# Finding a wanted band gap among crystals of space group I4/m

Among 13 crystals of space group I4/m, I look for one with a band gap of 3.84 eV, allowing 0.20 eV either way. Each candidate is calculated separately with r2SCAN in the unnamed plane-wave code. I start from the formation energy of each candidate, known from earlier calculations:

```
candidate  formation energy (eV/atom)
Sr2TiRuO6                      -2.770
Au4W                            0.450
Sr2ZrHfO6                      -3.617
Ba2CaWO6                       -3.074
BaPt4Si4                       -0.877
Mg4CdO5                        -2.560
Sn4S5                          -0.405
ZrTiPb2O6                      -2.605
TaFePb2O6                      -2.015
Sr2CdWO6                       -2.619
Zr4HfO10                       -3.697
Cu4Mo                           0.323
Ta8Ni3Pt                       -0.303
```

Earlier results on crystals of space group I4/m link a higher formation energy to a smaller band gap in most cases, and I rely on that when picking candidates.

The first candidate is Cu4Mo. Its band gap comes out as 0.00 eV. Too low, so the next candidate should have a lower formation energy. I pick Sr2CdWO6, with -2.619 eV/atom, which gives 3.57 eV. The linear estimate from the last two results is a formation energy of about -2.842 eV/atom. Among the remaining crystals, Sr2TiRuO6 with -2.770 eV/atom is nearest, and its result is 0.00 eV. Contrary to the rule of thumb, Sr2TiRuO6 takes the value further from the target. Evidently the formation energy does not decide everything, and I continue. Since the value is too low, I choose a crystal with a lower formation energy, namely Zr4HfO10 at -3.697 eV/atom. Its result is 3.93 eV. So this is the crystal the search was after, and I stop here.